The aim was to find, among 11 crystals that contain selenium, a crystal with a density of 6.3 g/cm³ within 0.1 g/cm³. Calculations used SevenNet-0 in SevenNet, one candidate after another. Below, the candidates are listed with their known mean atomic mass.

```
candidate,structure,mean atomic mass (u)
ZnSe,wurtzite,72
ZnPbSe2,R-3m,108
NaY3TeSeS3,P-6,66
Zr3HfSe8,I-42m,90
Cd2SeS,R-3m,84
Zn4TeSe3,P-43m,78
Zn2SeS,R3m,60
MgCdSe2,P3m1,74
GaCuSeS,I2_12_12_1,61
Pb4Te3Se,Pmmm,161
CdSe,wurtzite,96
```

Earlier results for crystals that contain selenium show that those with a higher mean atomic mass mostly have a higher density. We used this to guide the choice.

We began with NaY3TeSeS3, which gives 2.8 g/cm³.

To raise the result, we chose Pb4Te3Se, whose mean atomic mass is higher (161 u). This gives 7.9 g/cm³.

The value is too high. The next candidate, ZnPbSe2, has a lower mean atomic mass of 108 u and gives 7.4 g/cm³.

The result exceeds the target. Cd2SeS, with its lower mean atomic mass of 84 u, gives 6.3 g/cm³.

Its value matches 6.3 g/cm³ within the tolerance, so this crystal is the one we looked for.